The task: among 13 copper-doped crystals, find one whose substitution energy is 0.599 eV, within 0.060 eV. We run MACE-MPA-0 in MACE 0.3.16 for one crystal at a time.

From earlier calculations, each candidate has a known distance to the site's neighbours. The table collects them.

| candidate | crystal structure | defect | mean distance to neighbours (Å) |
|---|---|---|---|
| FeNiB2 | Amm2 | Cu-doped, cell of 24 atoms | 2.1852 |
| ZnS | P6_3mc | Cu-doped, +1.6% biaxial strain in the (0001) plane, cell of 32 atoms | 2.3207 |
| CoNi3Si8 | P4/mmm | Cu-doped, cell of 48 atoms | 2.4165 |
| Co3Ni2Si10 | C2/m | Cu-doped, cell of 30 atoms | 2.4101 |
| HfAl2CdO6 | P-3m1 | Cu-doped, cell of 40 atoms | 2.1583 |
| ZrAg5 | P4/mmm | Cu-doped, cell of 24 atoms | 2.9536 |
| ZnCd3Te2S2 | Cmm2 | Cu-doped, cell of 32 atoms | 2.4888 |
| CdAs2 | I4_122 | Cu-doped, cell of 24 atoms | 2.5341 |
| Al2NiRu | P4/mmm | Cu-doped, cell of 32 atoms | 2.7354 |
| KNa2BN2 | I4/mmm | Cu-doped, cell of 30 atoms | 2.2124 |
| ZrHfO4 | I4_1/a | Cu-doped, cell of 24 atoms | 1.9604 |
| AuSb2 | Pa-3 | Cu-doped, cell of 24 atoms | 2.7088 |
| CoNiSi4 | P4/mmm | Cu-doped, cell of 24 atoms | 2.4159 |

To choose, we use what earlier results show for copper-doped crystals. Those with a larger distance to the site's neighbours mostly have a lower substitution energy.

The first candidate is Cu-doped Co3Ni2Si10. Its substitution energy comes out as 1.989 eV. This is too high, so we go to a crystal with a larger distance to the site's neighbours. That is Cu-doped CdAs2, with 2.5341 Å. Its result is 0.716 eV. That is too high. So next we pick a crystal with a larger distance to the site's neighbours: Cu-doped AuSb2, at 2.7088 Å. It gives 0.488 eV. After three runs, the search stops here without a match. The results so far, read together with the rule that guided the search, put the wanted distance to the site's neighbours between 2.5341 Å and 2.7088 Å. None of the untried candidates falls in that range. The closest result was for Cu-doped AuSb2, at 0.488 eV.